A target maximum zone-centre phonon frequency without LO shift among crystals with the hcp structure

Among 9 crystals with the hcp structure, which one has a maximum zone-centre phonon frequency without LO shift of 76.31 cm⁻¹, within 6.00 cm⁻¹? We calculate the maximum zone-centre phonon frequency without LO shift one candidate at a time with PBE+rVV10L in VASP. From earlier calculations we already know the mean nearest-neighbour distance of each candidate, which is listed here:

| candidate | mean nearest-neighbour distance (Å) |
|---|---|
| Os | 2.689 |
| Ru | 2.645 |
| Pt | 2.753 |
| Al | 2.826 |
| Sn | 3.363 |
| Re | 2.750 |
| Pb | 3.506 |
| Mg | 3.168 |
| Ge | 2.981 |

We lean on earlier results for crystals with the hcp structure here, which show that those with a larger mean nearest-neighbour distance mostly have a lower maximum zone-centre phonon frequency without LO shift.

The first calculation is for Os, and the result is 215.54 cm⁻¹. We're above the target, so we pick Mg, whose mean nearest-neighbour distance of 3.168 Å is larger. That gives 253.93 cm⁻¹. Contrary to the rule of thumb, Mg ends up further from the target. Clearly more than the mean nearest-neighbour distance matters, but the search continues. We're above the target, so we pick Pb, whose mean nearest-neighbour distance of 3.506 Å is larger. That gives 72.33 cm⁻¹. With that result, close to 76.31 cm⁻¹, this crystal is the one the search was looking for.